**How the biaxial strain in the (0001) plane controls the Fermi velocity of ZnCu (R-3m)**

The task is to find the biaxial strain in the (0001) plane that brings the Fermi velocity of ZnCu (R-3m) to 11.45 ×10⁵ m/s, within 0.01 ×10⁵ m/s. Each run is a calculation with PBEsol in the unnamed code. Runs are possible at 0, +0.75, +1.5 and +2.25 %, and at no other setting.

We begin at +2.25 %. The result is 11.37 ×10⁵ m/s. The value from the first run is too low. That run used the outermost setting, so nothing lies further in that direction. We therefore turn to +1.5 %, and obtain 11.41 ×10⁵ m/s. Drawing a straight line through the last two points, we expect the target near +0.75 %. The run at +0.75 %, the nearest setting, gives 11.45 ×10⁵ m/s. The result is close enough to 11.45 ×10⁵ m/s. The search is complete after three runs.